At which strain along [100] under uniaxial stress does the minimum direct gap of AlInAsP (Pmm2) reach 0.94 eV, within 0.01 eV? Calculations with PBEsol+D3(BJ) in GPAW 26.7.0 answer this. The crystal structures come from an earlier relaxation with PBEsol. Only the settings -2, -1, 0, +1 and +2 % are available for a run, and the search stays within them.

We start at -1 % and obtain 1.00 eV. Too high, and with only one run we cannot yet choose a direction. At 0 %, the second run yields 1.05 eV.

A linear estimate from the last two runs puts the target near -2.2 %. We run the nearest available setting, -2 %, and obtain 0.95 eV. That is close enough to the target of 0.94 eV, and the search ends here.

The next table sums up the runs in the order in which the text describes them.

\begin{tabular}{lr}
\hline
strain (\%) & minimum direct gap (eV) \\
\hline
-1 & 1.00 \\
0 & 1.05 \\
-2 & 0.95 \\
\hline
\end{tabular}